This section determines the biaxial strain in the (0001) plane at which PtRh (R-3m) has an in-plane stress of 5.8 GPa, within 0.7 GPa, using PBEsol in the unnamed plane-wave code. Only the following settings are available for the runs: -1.6, -0.8, +0.8 and +1.6 %.

The first run, at +0.8 %, gives 3.9 GPa. It is known that more stretching needs more tensile stress. As the current value is too low, the next setting is +1.6 %, and it gives 7.4 GPa. Although 5.8 GPa lies between the results for +0.8 % and +1.6 %, two neighbouring settings, neither is within the tolerance, and the search stops without a match. The nearer is +1.6 %, giving 7.4 GPa. Linear interpolation between them reaches the target at about +1.23 %.